### Biaxial strain in the (001) plane and the strain normal to the plane of NiAg5Sn2 (Pm)

Calculations with PBE in VASP were used to find at which biaxial strain in the (001) plane the strain normal to the plane of NiAg5Sn2 (Pm) came to -0.98 %, within 0.20 %. No runs were possible at settings other than -1.5, -0.75, +0.75 and +1.5 %.

The starting point was -0.75 %, where the value came out as 1.13 %. The value so far was too high. Since a crystal that is stretched in a plane usually gets thinner across it, the next run used +1.5 %, which gave -1.81 %.

A linear estimate from the last two runs put the target at about +0.86 %, so the next run was at +0.75 %, the closest setting available. It gave -0.96 %. The result matched the target of -0.98 % within the tolerance, and no further runs were made.